We sought the crystal among 15 crystals of space group R3c whose formation energy is -3.56 eV/atom, within 0.10 eV/atom. The formation energy was calculated for one candidate at a time with r2SCAN in VASP 6.6.1.

The following table reports, for each candidate, the volume per atom obtained in earlier calculations.

| candidate | volume per atom (Å³) |
|---|---|
| Cu3PS3 | 17.398 |
| AlInO3 | 10.178 |
| Au3AsSe3 | 24.284 |
| RuSbO3 | 11.977 |
| K3NbSe4 | 32.601 |
| ScAlO3 | 9.772 |
| LiNbS3 | 19.441 |
| Ag3PS3 | 21.143 |
| NiSnO3 | 10.995 |
| MgHfO3 | 11.244 |
| K3SbSe4 | 32.717 |
| Au3PS3 | 21.668 |
| TiVO3 | 10.274 |
| HfZnO3 | 11.470 |
| GaFeO3 | 9.975 |

In earlier results for crystals of space group R3c, crystals whose volume per atom is larger mostly have a higher formation energy. We rely on this trend when selecting candidates.

We started with K3SbSe4, which gave -1.03 eV/atom. With the result above the target, we turned to LiNbS3, whose volume per atom of 19.441 Å³ is smaller. It yielded -1.12 eV/atom. Since the value was above the target, we chose a crystal with a smaller volume per atom. The choice was ScAlO3, at 9.772 Å³, which gave -3.58 eV/atom. It is therefore the crystal that was looked for. The search required three runs.